Ni4W (I4/m): adjusting share of Ni replaced by Pt to reach a set formation energy

This search aimed to find the share of Ni replaced by Pt that brings the formation energy of Ni4W (I4/m) to −0.2139 eV/atom, within 0.0100 eV/atom. All runs used r2SCAN in the unnamed code. The possible settings were 0, 25, 50, 75 and 100 %, and runs were restricted to these.

The search began at 100 %. The result was −0.2766 eV/atom. After the first run at the end of the range gave too low a value, the only settings left were on one side of it. We ran 75 % next. The result was −0.2531 eV/atom.

Drawing a straight line through the last two results put the target near 33 %. The closest setting we could use was 25 %. It gave −0.1491 eV/atom. The last two runs, joined by a straight line, pointed to about 56 %. The next run was at 50 %, the nearest available setting, and gave −0.2112 eV/atom. With that, the target was met and the search was closed.